**Screening crystals of three elements for maximum zone-centre phonon frequency without LO shift**

Calculations with PBE in VASP, carried out for one candidate at a time, are used to find which of 16 crystals of three elements has a maximum zone-centre phonon frequency without LO shift of 984.3 cm⁻¹ within 30.0 cm⁻¹. The mean nearest-neighbour distance of every candidate is known from earlier calculations and is given in the following table.

| candidate | mean nearest-neighbour distance (Å) |
|---|---|
| TaMoN2 (P-6m2) | 2.1993 |
| CoMoSi2 (P4/mmm) | 2.5001 |
| ZnSnO3 (R3c) | 2.0336 |
| Zr2SiGe (Pmmm) | 2.7516 |
| Sr4As2O (I4/mmm) | 2.7573 |
| Li4PH (I4_1/a) | 1.9842 |
| Cu2AsF (P-4m2) | 2.2325 |
| InB3N4 (P-43m) | 1.7174 |
| Cs2SnBr6 (Fm-3m) | 2.9514 |
| Al4SbAs3 (R3m) | 2.5046 |
| Al2CuRu (P4/mmm) | 2.5862 |
| MgSnAs2 (P3m1) | 2.6131 |
| CdSiN2 (P3m1) | 1.8457 |
| Cd2AsBr (P3m1) | 2.6756 |
| LiMgSb (half-Heusler) | 2.7625 |
| In3CoCu (P3m1) | 2.6577 |

Earlier calculations on crystals of three elements indicate that mean nearest-neighbour distance and maximum zone-centre phonon frequency without LO shift mostly move in opposite directions: a larger mean nearest-neighbour distance usually accompanies a lower maximum zone-centre phonon frequency without LO shift. The candidates are chosen accordingly.

Calculated first, In3CoCu has a maximum zone-centre phonon frequency without LO shift of 194.1 cm⁻¹.

The value lies below the target. The search therefore moves to InB3N4, with a smaller mean nearest-neighbour distance of 1.7174 Å, and obtains 977.8 cm⁻¹.

The result matches the target of 984.3 cm⁻¹ within the tolerance, so this is the crystal that was looked for.